## Searching crystals of space group Pm that contain arsenic for a target longitudinal speed of sound

We want to find, among 11 crystals of space group Pm that contain arsenic, one with a longitudinal speed of sound of 2.017 km/s, give or take 0.080 km/s. Candidates are calculated one after another with PET-OMAD-S in UPET. The following table lists the candidates together with their mean atomic mass, known beforehand.

| candidate | mean atomic mass (u) |
|---|---|
| GaInAsP | 72.6 |
| Al7InSb3As2P3 | 57.0 |
| Al2GaInSb3As | 84.8 |
| AlGaAsP | 50.7 |
| AlIn7Sb3As2P3 | 89.9 |
| AlIn5Sb4AsN | 98.1 |
| Al8Sb3As2P3 | 51.5 |
| Hg2BiSbAs2 | 147.0 |
| Al4AsP3 | 34.5 |
| Ga5InAs4N2 | 65.9 |
| Ga2In2AsN3 | 60.8 |

Among crystals of space group Pm that contain arsenic, a higher mean atomic mass has mostly gone with a lower longitudinal speed of sound in earlier results. We use this to choose the next candidate.

1. For GaInAsP, the first candidate, the calculated longitudinal speed of sound is 4.615 km/s.
2. This is above the target, so we move to a crystal with a higher mean atomic mass, namely Hg2BiSbAs2 (147.0 u), which gives 2.046 km/s.

This is the crystal we were looking for, so the search ends here.